Finding the pressure that gives CuAu (P4/mmm) the wanted c-axis Drude plasma energy

We're searching for the pressure that gives CuAu (P4/mmm) a c-axis Drude plasma energy of 8.77 eV, plus or minus 0.03 eV, by running r2SCAN in the unnamed plane-wave code at several settings. The set of possible runs is limited to 0, 5, 10 and 20 GPa.

Our first setting is 0 GPa, and it gives 8.48 eV. So the opening run was at the edge of the range, and it gave too low a value. There is no room to go further out, which means every remaining candidate is on one side. We take 5 GPa next and get 8.63 eV. If we draw a straight line through the last two runs, it reaches the target at about 9.7 GPa. The nearest setting we can use is 10 GPa, and that gives 8.77 eV. So the result falls within the tolerance, and the search is finished after three runs.